# Locating the pressure at which NaCoO2 (R-3m) reached the desired minimum direct gap

For NaCoO2 (R-3m), the aim was to find the pressure at which the minimum direct gap came to 1.035 eV, to within 0.008 eV. This was done by calculations with revPBE, using GPAW 26.7.0. Only the settings 0, 5, 10, 15 and 20 GPa were open to calculation.

At 15 GPa, the first calculation yielded 1.118 eV. As the result lay above the target and the direction was not yet known, a second run was made at 10 GPa. This gave 1.078 eV.

A straight line through the two most recent runs met the target at roughly 4.6 GPa. Since 5 GPa was the nearest available setting, it was taken next. It gave 1.034 eV. Since the value was within the tolerance, the search concluded, having required three runs in all.